To find which of 14 films with (10-10) faces that contain phosphorus reaches an electron affinity of 4.24 eV within 0.04 eV, the candidates are calculated in turn with PBE in VASP.

Before the search begins, the band gap of each candidate is taken from earlier calculations and listed in the table that follows.

```
candidate,crystal structure,film,band gap (eV)
GaP(10-10),wurtzite,13.5 Å,1.37
Ga5InAs3P3(10-10),P31m,18.1 Å,0.92
BP(10-10),wurtzite,13.8 Å,0.50
Al3Ga3Sb3As2P(10-10),P31m,6.3 Å,0.41
Mg4PBr5(10-10),P-62m,13.6 Å,2.20
Al2GaB3P3N3(10-10),P31m,9.6 Å,1.56
In2AsP(10-10),–,"8 Å, P at the surface",0.98
GaIn5P6(10-10),P31m,18.7 Å,0.98
Ga6Sb3AsP2(10-10),P31m,18.7 Å,0.18
In6Sb3AsP2(10-10),P31m,13.4 Å,0.44
Al6As5P(10-10),P31m,12.0 Å,1.59
NaSrP(10-10),P-62m,13.3 Å,0.57
AlP(10-10),wurtzite,13.5 Å,1.76
InP(10-10),wurtzite,14.6 Å,0.85
```

Earlier results for films with (10-10) faces that contain phosphorus show that those with a larger band gap mostly have a smaller electron affinity. The next candidate is chosen with this in mind.

The first calculation is for Ga5InAs3P3(10-10). Its electron affinity comes out as 4.02 eV. Since the value is too low, a candidate with a smaller band gap is chosen next. This is NaSrP(10-10), whose band gap is 0.57 eV, and its result is 2.11 eV. The calculation for NaSrP(10-10) did not follow the rule of thumb and moved away from the target. This means the band gap does not account for everything, and further candidates are tried. To bring the value up, the next candidate should have a smaller band gap. The choice is Ga6Sb3AsP2(10-10), at 0.18 eV, which gives 4.24 eV. This value matches 4.24 eV within the tolerance, so this crystal is the one that was looked for.